Finding the biaxial strain in the (0001) plane at which GeBi3SbTe7 (P3m1) has a desired mean nearest-neighbour distance

Using VASP with rev-vdW-DF2, we searched for the biaxial strain in the (0001) plane that brought the mean nearest-neighbour distance of GeBi3SbTe7 (P3m1) to 3.0189 Å, within a tolerance of 0.0020 Å. Only the settings -4.5, -3, -1.5 and 0 % were available for the calculations.

The starting point was −1.5 %, with a result of 3.0501 Å. Because stretching a crystal usually moves its atoms apart and the last result was too high, the search proceeded to −3 %. This run gave 3.0349 Å. A straight line through the last two runs reached the target at about −4.6 %. The nearest available setting, −4.5 %, gave 3.0202 Å. This value fell within the tolerance, so the search was concluded after three runs.